The band gap of KNaPt4Se3S3 (Cm) as a function of the biaxial strain in the (001) plane

At what biaxial strain in the (001) plane does the band gap of KNaPt4Se3S3 (Cm) come to 1.618 eV, within a tolerance of 0.010 eV? This is settled by calculations at the HSE06@PBE level in GPAW. All structures had been relaxed beforehand at the PBE level. Calculations are, however, available only at -1.6, -0.8, 0, +0.8 and +1.6 %, so the answer must be drawn from these settings alone.

The first run, at 0 %, gives 1.736 eV.

The value exceeds the target. Since one run alone does not reveal the direction of change, a further calculation is performed at +1.6 %, yielding 1.617 eV. This falls within the tolerance, and the search concludes after two runs.